Goal: find the biaxial strain in the (0001) plane at which the density of Cd2SeS (P3m1) reaches 5.124 g/cm³, within 0.006 g/cm³. Calculations with PBE+D4 in CP2K are used to answer this. We can run at -1, -0.5, 0, +0.5 and +1 %, with nothing in between.

At 0 %, the first calculation returns 5.149 g/cm³.

With the value too high and the fact that stretching a crystal usually lowers its density, +1 % is the next setting to run. It yields 5.095 g/cm³.

Drawing a straight line through the two latest results puts the target at about +0.46 %, so +0.5 % is used as the nearest available setting. Result: 5.122 g/cm³.

Close enough to 5.124 g/cm³. Done after three runs.